The task: find the thickness of a hydrogen-capped film with (001) faces at which Si (diamond) has a band gap of 2.3 eV, within 0.1 eV. We use optB88-vdW in CP2K 2026.2 for each run. The structures used here come from an earlier relaxation with PBE. Keep the available settings in mind. They are 5.5, 9.6, 13.7 and 17.8 Å, and nothing in between.

First run: at 17.8 Å, we get 1.2 eV. The first run sat at one end of the settings, and the value was too low. There is nowhere to go but the other way. So the next run uses 9.6 Å, which gives 1.6 eV. Right direction, not far enough. We continue to 5.5 Å and get 2.3 eV. The search ends here, after three runs, since this result meets the target within the tolerance.